The task is to find the pressure that gives CsPbI3 (cubic perovskite) a minimum direct gap of 0.924 eV. The result may differ from the target by 0.030 eV. Each run uses PBE in VASP 6.6.1. We can run calculations at the following settings only: 0, 1, 2, 3 and 4 GPa.

The first run is at 0 GPa. It gives 1.492 eV. With the starting setting at the edge of what is available and its result above the target, the search can only proceed in one direction. It moves to 1 GPa, where the calculation returns 1.315 eV. Drawing a straight line through the last two results gives about 3.2 GPa for the target. The nearest setting available is 3 GPa. It yields 1.002 eV. The last step went the right way but not far enough. The next run is at 4 GPa, further on. It gives 0.862 eV. The settings 3 GPa and 4 GPa are neighbours. The target of 0.924 eV lies between their results. Neither result is within the tolerance. The closer one comes from 4 GPa, with 0.862 eV. A straight line between the two results reaches the target at about 3.6 GPa.

The following table collects every run described so far. The rows follow the order of the calculations.

```
pressure (GPa)  minimum direct gap (eV)
0                                 1.492
1                                 1.315
3                                 1.002
4                                 0.862
```